Search for a chosen minimum direct gap among crystals of four elements

The search looks among 10 crystals of four elements for one with a minimum direct gap of 1.68 eV, within 0.20 eV. Each candidate is calculated in turn with HSE06 in the unnamed plane-wave code. Before the calculations, all structures were relaxed with PBE.

Each candidate's mean atomic mass is known beforehand, as listed below.

```
candidate	structure	mean atomic mass (u)
YScAl2O6	Imm2	28.38
MgZnCd2O4	P3m1	47.31
Sr2GaSbO6	P4/mmm	46.27
Mg7HgSe2S6	Cm	45.06
LaScAl2O6	P-3m1	33.38
BaCaZr2O6	P4/mmm	45.59
YSc2GaN4	I4/mmm	38.07
CdCu2SnS4	I-42m	60.81
GaInAsP	P-4m2	72.61
Rb2Cd2I3Cl3	P-4m2	88.28
```

Among crystals of four elements, a higher mean atomic mass mostly goes with a smaller minimum direct gap, according to earlier results. The search made use of this.

The search starts with LaScAl2O6. The result is 5.43 eV. This lies above the target. A higher mean atomic mass is needed. GaInAsP has 72.61 u and gives 1.00 eV. A straight line through the last two results puts the target at a mean atomic mass of about 66.59 u. Of the remaining candidates, CdCu2SnS4 comes nearest, with 60.81 u. It gives 0.94 eV. The result for CdCu2SnS4 goes against the rule of thumb. It lies further from the target. Factors other than the mean atomic mass matter as well. The search goes on. Since the result is too low, Sr2GaSbO6 follows, its mean atomic mass being lower at 46.27 u. It gives 2.52 eV. The last two results define a straight line. It reaches the target near a mean atomic mass of 54.00 u. MgZnCd2O4, with 47.31 u, is closest. It yields 1.80 eV. The crystal meets the condition. The search took five runs.